The question is at which biaxial strain in the (001) plane the minimum direct gap of MgZnO2 (P4/mmm) reaches 2.938 eV, to within 0.020 eV. We answer it by calculation with PBEsol in GPAW. The calculations are limited to a fixed set of settings, namely -1.2, 0, +1.2 and +2.4 %, and no values in between are available.

At 0 %, the starting point, the result is 2.856 eV.

We are too low, but one run does not show which direction raises the value. A second run at −1.2 % gives 2.949 eV. This result is within the tolerance, so the search is finished.